## Selecting a crystal from films with (110) faces that contain tin by its electron affinity

The aim is to find, among 9 films with (110) faces that contain tin, a crystal with an electron affinity of 3.756 eV, accepted within 0.100 eV. Each candidate is calculated separately with LDA, using CP2K 2026.2.

Earlier calculations provide the band gap for every candidate, as shown in the following table.

| candidate | crystal structure | film | band gap (eV) |
|---|---|---|---|
| TiSnS4(110) | Imma | 5.0 Å | 0.635 |
| SnSe(110) | rock salt | 12.6 Å | 0.302 |
| GeSn(110) | zinc blende | 4.3 Å, H-capped | 1.748 |
| Sn(110) | diamond | 9.2 Å, H-capped | 0.807 |
| Mg2ZnSnO4(110) | – | 8 Å, Sn at the surface | 1.837 |
| Ti3Sn3Se2S10(110) | – | 8 Å, Se at the surface | 0.512 |
| PbSnS2(110) | P4/mmm | 5.9 Å | 1.327 |
| ZrNiSn(110) | half-Heusler | 4.3 Å | 0.263 |
| SiGe2Sn(110) | I-42d | 6.3 Å, H-capped | 1.453 |

The choice of candidates is guided by earlier results for films with (110) faces that contain tin: there, a larger band gap mostly comes with a smaller electron affinity.

The search begins with TiSnS4(110), which gives 5.427 eV. Because the value is too high, the search turns to GeSn(110), which has a larger band gap (1.748 eV). The calculation gives 3.019 eV. The last two results, joined by a straight line, meet the target at a band gap of about 1.407 eV. Of the remaining crystals, SiGe2Sn(110) (1.453 eV) is closest. It gives 3.067 eV. The last result falls short of the target, so Sn(110) is calculated next, with a smaller band gap of 0.807 eV. It gives 3.698 eV. With this result inside the tolerance, the crystal is identified, and the workflow stops after four runs.